Among 11 crystals of three elements, the aim is to find one with an effective electron mass of 0.25 mₑ, within 0.03 mₑ, by calculating the effective electron mass with PBEsol in GPAW for one candidate after another. Earlier calculations provide the minimum direct gap for every candidate, as collected in the following table.

| candidate | minimum direct gap (eV) |
|---|---|
| TaAlO4 (C2/m) | 4.399 |
| ZnCd2F6 (Immm) | 3.159 |
| Ca3BiCl3 (Pm-3m) | 1.674 |
| NaLi3H4 (Pmmm) | 3.280 |
| Cd4TeSe3 (P-43m) | 0.424 |
| Zr3Si3N8 (Pm) | 1.886 |
| Si2PbN4 (Cc) | 1.180 |
| RbLiSe (P4/nmm) | 2.443 |
| Zn6Te5Se (C2) | 1.132 |
| Ga2CdS4 (spinel) | 1.591 |
| Na5AgTe3 (P-62m) | 0.674 |

The choice is guided by earlier results for crystals of three elements: in these, a larger minimum direct gap mostly comes with a larger effective electron mass.

Calculated first, NaLi3H4 gives 0.36 mₑ. Too high a result calls for a smaller minimum direct gap, and ZnCd2F6, with 3.159 eV, gives 0.37 mₑ. Contrary to the rule of thumb, ZnCd2F6 moved the result away from the target. The minimum direct gap therefore does not decide everything, and the search continues. With the result above the target, RbLiSe is chosen for its smaller minimum direct gap of 2.443 eV. It gives 0.25 mₑ. Since this is within the tolerance of the target value, this crystal is the one that was looked for, found after three runs.